Given 11 crystals of space group R3m, we look for one whose mean nearest-neighbour distance equals 2.5324 Å within 0.0300 Å, calculating candidates one by one with rev-vdW-DF2 in Quantum ESPRESSO.

The mean atomic mass is already known for each candidate:

```
candidate     mean atomic mass (u)
GeSb2Te2S2                   90.78
AgBiNCl                      91.58
Cd4SnSeS4                    77.56
CdSnPbTe4                   135.53
SiPbP2                       74.31
Ge2Bi4Te5Se3                132.58
MoSe2                        84.63
PbIBr                       138.00
BiSbSe3                     113.53
NaPO3                        20.39
In4GeC2                      79.42
```

Among crystals of space group R3m, a higher mean atomic mass mostly goes with a larger mean nearest-neighbour distance, according to earlier results. The search uses this rule. We begin with GeSb2Te2S2 and obtain 2.8188 Å. The result exceeds the target. We therefore choose SiPbP2, whose mean atomic mass is lower (74.31 u), and obtain 2.3595 Å. The line through the two most recent results reaches the target near a mean atomic mass of 80.51 u. We take In4GeC2 (79.42 u) and obtain 2.4348 Å. The result is below target, so a higher mean atomic mass is called for. MoSe2 has 84.63 u and comes out at 2.5374 Å. This is the required crystal. The search took four runs.